Screening crystals of space group C2/m by mean nearest-neighbour distance

Question: which of 14 crystals of space group C2/m reaches a mean nearest-neighbour distance of 2.76 Å, within 0.04 Å? I answer it one calculation at a time, with r2SCAN+rVV10 in the unnamed plane-wave code. Each candidate with its known mean atomic mass:

```json
[
  {"candidate": "Na2GaCoO4", "mean atomic mass (u)": 29.83},
  {"candidate": "Sc6GaN7", "mean atomic mass (u)": 31.25},
  {"candidate": "Bi4Sb2Te8S", "mean atomic mass (u)": 142.15},
  {"candidate": "ScIn2Cu3O6", "mean atomic mass (u)": 46.77},
  {"candidate": "TiPtS4", "mean atomic mass (u)": 61.86},
  {"candidate": "MgCdH4O4", "mean atomic mass (u)": 20.47},
  {"candidate": "Y2ScAl3N6", "mean atomic mass (u)": 32.31},
  {"candidate": "Sr2Sb2S3O2", "mean atomic mass (u)": 60.77},
  {"candidate": "Ti3Pb2O8", "mean atomic mass (u)": 52.77},
  {"candidate": "Al2O3", "mean atomic mass (u)": 20.39},
  {"candidate": "CrMoSi4", "mean atomic mass (u)": 43.38},
  {"candidate": "SnPb3Se4", "mean atomic mass (u)": 132.02},
  {"candidate": "HfTiO4", "mean atomic mass (u)": 48.39},
  {"candidate": "TaPt2S6", "mean atomic mass (u)": 84.83}
]
```

Among crystals of space group C2/m, a higher mean atomic mass has mostly gone with a larger mean nearest-neighbour distance in earlier results. This guides my choice.

I start with ScIn2Cu3O6. Its mean nearest-neighbour distance comes out at 1.91 Å. Too low a result was obtained, and the next candidate, SnPb3Se4, was picked for its higher mean atomic mass of 132.02 u. Its result is 2.75 Å. This is the crystal I was looking for.